I want to find, among 12 crystals of four elements, one with a density of 5.2 g/cm³, within 0.2 g/cm³. I compute the candidates one after another with PET-OMat-S in UPET.

The mean atomic mass is already known for each candidate:

| candidate | mean atomic mass (u) |
|---|---|
| Sr2NiWS6 (Fm-3m) | 61.0 |
| TiTaPtRu (Pmmm) | 131.2 |
| Li2Fe2AsP (P4mm) | 38.6 |
| ScVCd2O6 (P4/mmm) | 41.7 |
| TaVSb2O10 (Amm2) | 45.4 |
| MnTl2CoCl6 (P-3m1) | 73.5 |
| Ti3Nb2VN6 (Amm2) | 38.7 |
| Sr3Hf3In2C2 (P-4m2) | 105.2 |
| CuAgPdSn (R3m) | 99.1 |
| ZnCuTeS (R3m) | 72.1 |
| Li4GaAu2P (R3m) | 65.3 |
| Ga2In2SbAs3 (Pm) | 89.5 |

I guide the choice by a trend seen in earlier results for crystals of four elements: those with a higher mean atomic mass mostly have a higher density.

1. I begin with TiTaPtRu and obtain a density of 13.8 g/cm³.
2. The last value is too high. I continue with Li2Fe2AsP, whose mean atomic mass of 38.6 u is lower, and get 4.6 g/cm³.
3. The linear estimate points to a mean atomic mass of about 44.6 u. I take TaVSb2O10, whose mean atomic mass of 45.4 u is nearest among the remaining ones, and get 4.6 g/cm³.
4. With the result below the target, I go to a higher mean atomic mass and calculate Sr2NiWS6 (61.0 u). It gives 4.8 g/cm³.
5. From a straight line through the previous two points, I expect the target at a mean atomic mass of roughly 92.2 u. I calculate Ga2In2SbAs3 (89.5 u), the nearest one left, and obtain 5.3 g/cm³.

With this crystal the target is met, and I end the search after five runs.